Which strain along [11-20] under uniaxial stress gives CdCl2 (R-3m) the transverse strain we want

So for CdCl2 (R-3m), we're looking for the strain along [11-20] under uniaxial stress where the transverse strain comes out at 0.30 %, within 0.06 %. The runs are PET-OMat-S+D3(BJ), done in UPET. Runs are possible at -2, -1, +1 and +2 %. That's the full list.

We start at +2 %. That gives -0.62 %. Right now we are too low. Here is the physics: a crystal that is stretched in one direction usually shrinks across it. That points to -1 %. The result is 0.33 %.

Close enough to 0.30 %. We can stop. For exactly 0.30 %, interpolation between the runs gives about -0.91 %.